**Searching crystals that contain lead for a crystal with a given minimum direct gap**

Which of 16 crystals that contain lead has a minimum direct gap of 0.770 eV, within 0.100 eV? We calculate the minimum direct gap one candidate at a time with PW91 in VASP. Before these calculations, PBEsol relaxes all crystal structures. The following table gives the known mean atomic mass for each candidate.

```
candidate	structure	mean atomic mass (u)
Cs2Pb2BrCl5	Cmmm	93.7
SrHf2PbO6	Amm2	74.8
Ge4PbTe3Se2	Cm	103.8
ZrTiPb2O6	P4mm	64.9
Pb3TeSeS	P3m1	143.4
Ti2SnPb3O9	P4/mmm	65.3
HfAl2PbO6	R32	53.6
PbSO4	Pmn2_1	50.5
SrHf2PbSe6	Amm2	112.6
NbAlPb2O6	P4/mmm	63.0
Hf2SnPb3O9	P4/mmm	82.8
Sr2ZrPbO6	Amm2	57.0
Ti3SnPb2O9	P4/mmm	54.7
CdPb2SeS2	P-3m1	111.7
CsRbPb2Cl6	P4/mmm	84.5
Sr2HfPbO6	P4/mmm	65.7
```

For crystals that contain lead, earlier results show that the minimum direct gap mostly falls as the mean atomic mass rises, with a higher mean atomic mass giving a smaller minimum direct gap. This steers the search. The first candidate is Sr2HfPbO6, and its minimum direct gap comes out at 1.453 eV. Too high. We therefore turn to Hf2SnPb3O9, whose mean atomic mass is higher at 82.8 u, and obtain 2.543 eV. Against the rule of thumb, Hf2SnPb3O9 takes us further from the target. The mean atomic mass is clearly not all that counts, and we go on. To bring the value down, we take SrHf2PbSe6, a crystal with a higher mean atomic mass of 112.6 u. The result is 0.504 eV. A linear estimate from the last two results suggests a mean atomic mass of roughly 108.7 u. The closest remaining candidate is CdPb2SeS2, with 111.7 u, whose calculation yielded 0.716 eV. This is the crystal in question, and the search ends after four runs.